Setting share of S replaced by Te to reach a chosen density in Cd2SeS (R3m)

This brief records a search for the share of S replaced by Te that brings the density of Cd2SeS (R3m) to 5.316 g/cm³, to within 0.020 g/cm³, using PET-OMat-S as implemented in UPET. Results can be obtained at 0, 25, 50, 75 and 100 %. Intermediate or additional settings are not available.

A first calculation is made at 50 %, with the result 5.228 g/cm³.

A second run is needed to find the direction, the first value being too low. It is made at 100 % and gives 5.417 g/cm³.

A linear estimate from the last two results places the target near 73 %. At 75 %, the closest setting available, the value is 5.329 g/cm³.

The value is sufficiently close to the target of 5.316 g/cm³, and the search is complete after three runs.